**Volume per atom of BN (wurtzite) as a function of share of N replaced by P**

Which share of N replaced by P gives BN (wurtzite) a volume per atom of 10.958 Å³, within 0.300 Å³? Runs with PBE in SIESTA settle it. The search is limited to 0, 16.7, 66.7, 83.3 and 100 %, as runs at other settings are not possible.

The search starts at 16.7 %, with a result of 6.938 Å³. Too low. One point gives no direction, so the next run is at 66.7 %, with 9.725 Å³.

A linear estimate from the last two runs puts the target near 89 %. The closest setting, 83.3 %, gives 10.844 Å³. Close enough to the target. Search finished after three runs.